### Required strain along [0001] under uniaxial stress for a target band gap in CdZnS2 (P3m1)

Task: find the strain along [0001] under uniaxial stress at which the band gap of CdZnS2 (P3m1) reaches 1.373 eV, within 0.009 eV. Calculations use PBE in CP2K 2026.2. Before these calculations, the structures were relaxed with PBEsol. The calculations cover -1, 0, +1 and +2 %. No other settings are available.

At 0 %, the first calculation gives 1.356 eV.

Too low, and one point cannot show the trend. Second run at -1 %: 1.400 eV.

No setting meets the tolerance. The target 1.373 eV lies between the results for -1 % and 0 %, two neighbouring settings. Neither is close enough. The nearest is 0 %, with 1.356 eV. A straight line between the two results reaches the target at about -0.4 %.